The strain along [100] under uniaxial stress at which FeCoB2 (Amm2) reaches a target transverse strain

At which strain along [100] under uniaxial stress does the transverse strain of FeCoB2 (Amm2) come to −1.03 %? We accept results within 0.10 %. The calculations use SevenNet-0 in SevenNet. The runs are limited to -2, -1, +1 and +2 %.

The first run is at +1 %. It gives −0.50 %.

The result was too high, so the setting had to change. From physics, a crystal that is stretched in one direction usually shrinks across it. This points to +2 %, which gave −1.00 %.

This is within the tolerance of the target, so the search ends.